Using PET-OMat-S in UPET, we search for the pressure at which the lattice parameter a of SrAs2O6 (P-31m) comes to 4.9331 Å, allowing a deviation of 0.0030 Å. Our calculations admit no settings other than 0, 2, 4 and 8 GPa.

The first run, at 4 GPa, gives 4.9182 Å.
The value so far is too low. Since pressure usually shortens the lattice parameters, the next run moves to 2 GPa, which gives 4.9351 Å.
After two runs, the setting 2 GPa yields 4.9351 Å and so meets the target.
Interpolation places the setting for exactly 4.9331 Å at about 2.24 GPa.